**Finding the pressure that gives BaZrAl4Au4 (P4mm) the wanted mean nearest-neighbour distance**

Using MACE-MPA-0 in MACE, I search for the pressure at which the mean nearest-neighbour distance of BaZrAl4Au4 (P4mm) equals 2.6506 Å, within 0.0030 Å. I can only run the calculation at the following settings: 0, 2, 4, 6 and 8 GPa.

The first run, at 0 GPa, gives 2.6950 Å.

My result is too high at this point. Since pressure usually brings the atoms closer together, the next setting should be 4 GPa. It gives 2.6648 Å.

If I draw a straight line through the last two results, it meets the target near 5.9 GPa. I run the closest available setting, 6 GPa, and obtain 2.6511 Å.

That meets the tolerance, and the search is complete.